Locating the pressure at which ZnS (P6_3mc) attains a prescribed lattice parameter a

Calculations with r2SCAN+D4 in the unnamed code are used to determine the pressure at which ZnS (P6_3mc) attains a lattice parameter a of 3.73 Å, to within 0.01 Å. It should be kept in mind that the available settings are restricted to 0, 1.5, 3 and 4.5 GPa, and no calculation can be performed between or beyond them.

Starting at 0 GPa, one obtains 3.79 Å.

It is known that pressure usually shortens the lattice parameters. With the current value too high, this fixes the side on which the search must continue, and the run with 3 GPa returned 3.75 Å.

Taking the last two results as lying on a straight line gives an estimate of about 4.5 GPa for the target. The closest setting available is 4.5 GPa, where the calculation gives 3.73 Å.

This lies within the tolerance, and the search ends here.

All of these calculations are gathered in the table that follows, in the order in which they were performed.

```
pressure (GPa)  a (Å)
0                3.79
3                3.75
4.5              3.73
```